# Determination of the biaxial strain in the (0001) plane at which InAgAsCl (P3m1) attains a specified in-plane stress

For InAgAsCl (P3m1), the biaxial strain in the (0001) plane is to be found at which the in-plane stress equals -1.66 GPa within 0.20 GPa. Runs are made with r2SCAN in VASP 6.6.1. Only the settings -2, -1, +1 and +2 % can be used for runs.

The initial run is carried out at +2 % and gives 1.56 GPa.

A value that is too high has been obtained up to this point. Given that more stretching needs more tensile stress, the next run is made at +1 %. The result is 0.81 GPa.

From a straight line through the two latest points, the target is expected at about -2.3 %. A run at -2 %, the nearest possible setting, gives -1.74 GPa.

Agreement with the target within the tolerance is reached, and the search is closed, three runs having been made.